Finding the strain along [0001] under uniaxial stress that gives HfSiC2 (P3m1) a chosen volume per atom

At which strain along [0001] under uniaxial stress does the volume per atom of HfSiC2 (P3m1) come to 13.04 Å³, within 0.01 Å³? We answer this with r2SCAN calculations in VASP. Only the following settings can be computed: -2, -1, 0, +1 and +2 %.

The first run is at 0 %. It gives 13.08 Å³.

The value so far is too high. We know that stretching a crystal usually gives it more volume. The next setting is therefore -1 %. It gives 13.04 Å³.

This is close enough. The search is complete after two runs.